Question: at which pressure does the band gap of GaAlP2 (R3m) reach 2.21 eV, within 0.01 eV? Calculations with G0W0@PBE in VASP answer it. The geometries come from an earlier relaxation with PBEsol. Runs can be made only at 0, 1.5, 3 and 6 GPa. Settings in between cannot be run.

A first calculation at 6 GPa yields 2.10 eV.
The first run used a setting at one end of the range. Its result was too low. Only settings on one side remain. The next run uses 1.5 GPa and gives 2.18 eV.
By a linear estimate the target lies near -0.2 GPa. The nearest setting available is 0 GPa. Result: 2.21 eV.
The target was 2.21 eV. This result is within the tolerance, so the search ends.

The following table gives each run in the order it was made.

```
pressure (GPa)  band gap (eV)
6                        2.10
1.5                      2.18
0                        2.21
```